Target: a density of 7.70 g/cm³, within 0.20 g/cm³. Candidates: 12 crystals that contain oxygen. Method: MACE-MPA-0 in MACE, one candidate at a time. Known mean atomic mass of each candidate:

```
candidate            mean atomic mass (u)
ZrTiO4 (C2/m)                        33.8
LaTiTaNbO8 (P2)                      49.1
Gd2CuO4 (I4/mmm)                     63.1
NaCuO2 (C2/m)                        29.6
AlH3O3 (P2_12_12_1)                  11.1
NaFe2O3 (P-3m1)                      30.4
Lu2ScAlO6 (P4/mmm)                   51.8
ZrHf2TiO8 (I-4)                      52.0
Eu3CdO4 (Pm-3m)                      79.0
BaTiO3 (R-3)                         46.6
Hf2SnPb3O9 (P4/mmm)                  82.8
ScAlIn2O6 (R3)                       39.8
```

Earlier results for crystals that contain oxygen show that those with a higher mean atomic mass mostly have a higher density. This guides the choice.

The first candidate is LaTiTaNbO8. Its density comes out as 6.31 g/cm³. The result is below the target. Next is Gd2CuO4, whose mean atomic mass is higher, at 63.1 u. It gives 8.06 g/cm³. A straight line through the last two results points to a mean atomic mass of about 60.2 u. So ZrHf2TiO8, with 52.0 u, is next. This gives 7.69 g/cm³. This is the crystal the search looked for.